## Looking for the share of K replaced by Na that gives K2TeO3 (P-3) the wanted lattice parameter a

Goal for K2TeO3 (P-3): find the share of K replaced by Na at which its lattice parameter a reaches 5.7714 Å, within 0.0300 Å. We calculate this with PBEsol in GPAW 26.7.0. The available settings are limited to 0, 25, 50, 75 and 100 %, and the answer must be sought among these.

Starting point 0 %, result 6.2663 Å. Since the first run already used an extreme setting and its value was too high, the search can only move one way. 25 % is next and gives 6.0968 Å. Going by a linear estimate, about 73 %. The nearest setting is 75 %, giving 5.9124 Å. Still not there, though the direction is right. At 100 % we get 5.7635 Å. Close enough to 5.7714 Å, so we're done. Interpolated between runs, exactly 5.7714 Å would come at roughly 98.7 %.